## Which of the crystals that contain cadmium reaches the wanted minimum direct gap

The aim here is to find which of 14 crystals that contain cadmium has a minimum direct gap of 0.9 eV within 0.1 eV, calculating the minimum direct gap with HSE06@PBE in GPAW 26.7.0 for one candidate at a time. The calculations start from structures that had already been relaxed with PBE.

For every candidate, the table below gives the mean atomic mass, which was known beforehand.

```
candidate           mean atomic mass (u)
ZnCd2S3 (Imm2)                        64
BaCdSbF (P4/nmm)                      98
Mg2CdO3 (P-3m1)                       35
Zn2Cd3TeSe4 (Cm)                      91
Cd4TeSe2S (Pm)                        96
ZnCdSe2 (Pmn2_1)                      84
Cd3HgS4 (Cm)                          83
Ba3Ta2CdO9 (P-3m1)                    69
MgCd3O4 (P-43m)                       53
ZnCdHgS3 (P3m1)                       79
Ba3CdP2O (P4/mmm)                     86
Cd2B2O5 (P-1)                         36
Al2CdTe4 (I-4)                        97
Zn2Cd2TeSe3 (Pmm2)                    90
```

Earlier results for crystals that contain cadmium show that those with a higher mean atomic mass mostly have a smaller minimum direct gap, and this guided the choice of candidates.

The first candidate is Cd2B2O5, whose minimum direct gap comes out as 4.1 eV. Since the result lies above the target, the next candidate has a higher mean atomic mass. It is Ba3CdP2O, at 86 u, and it gives 1.3 eV. From a straight line through the last two results, the target should lie at a mean atomic mass of about 93 u. Among the remaining crystals, Zn2Cd3TeSe4, at 91 u, is closest and gives 1.4 eV. Contrary to the rule of thumb, Zn2Cd3TeSe4 takes the value further from the target, which shows that the mean atomic mass does not decide everything, and the search continues. To bring the value down, the search moves to a higher mean atomic mass and takes BaCdSbF (98 u), which gives 0.8 eV. That matches 0.9 eV within the tolerance, so this crystal is the one being looked for.